## Finding the share of S replaced by Se at which EuS (rock salt) has the desired density

Calculations with PBEsol, run in VASP 6.6.1, are used to find the share of S replaced by Se that gives EuS (rock salt) a density of 7.147 g/cm³ within 0.030 g/cm³. Runs may be made at 0, 25, 50, 75 and 100 %. No other settings are possible.

The first run, at 50 %, gives 6.907 g/cm³. The value is too low, but a single run does not indicate the direction. A second run at 75 % gives 7.074 g/cm³. The change was in the right direction but too small. A run further on, at 100 %, gives 7.242 g/cm³. Since 75 % and 100 % are neighbours among the available settings and bracket the target of 7.147 g/cm³ without either meeting the tolerance, no suitable setting exists. The better of the pair is 75 %, which gives 7.074 g/cm³. A linear fit between the two results puts the crossing at about 86 %.

A summary of the runs, in the sequence in which they were made, is given below.

```
share replaced (%)  density (g/cm³)
50                            6.907
75                            7.074
100                           7.242
```